Among 12 crystals of four elements, we look for one whose band gap comes to 0.500 eV, with a tolerance of 0.100 eV. We compute the band gap candidate by candidate, using LDA in GPAW 26.7.0. The crystal structures come from an earlier relaxation with PBE. The following table gives the mean atomic mass for each candidate, which is known before the search.

| candidate | structure | mean atomic mass (u) |
|---|---|---|
| Cd6TeSe4S | P3m1 | 95.8 |
| ZrSnSe2S2 | C2 | 72.0 |
| LiInTeSe | I2_12_12_1 | 82.1 |
| LaFeBi2O6 | R3 | 70.9 |
| LaIn2BO6 | R32 | 47.5 |
| Cs2InAuI6 | Pmn2_1 | 133.9 |
| CdHgTeS | R3m | 118.2 |
| KLaHf2O6 | Amm2 | 63.1 |
| Cs4NbBiBr12 | R-3m | 99.6 |
| KAlSiO4 | P6_3 | 22.6 |
| Ba2TiSnSe6 | Pmm2 | 91.5 |
| Hf2VCN2 | P3m1 | 74.7 |

The choice follows a trend from earlier results. In crystals of four elements, the band gap is mostly smaller when the mean atomic mass is higher. The search opens with Cs2InAuI6, which gives 0.234 eV. Since the last value is too low, the next candidate is CdHgTeS, with a lower mean atomic mass of 118.2 u. We obtain 0.000 eV. The rule of thumb fails for CdHgTeS, whose result lies further from the target. Clearly the mean atomic mass does not tell the whole story, and the search goes on. Because the result is too low, we move to a lower mean atomic mass and choose Cs4NbBiBr12 (99.6 u). Its result is 0.469 eV. The result falls within the tolerance, so this is the crystal the search is after.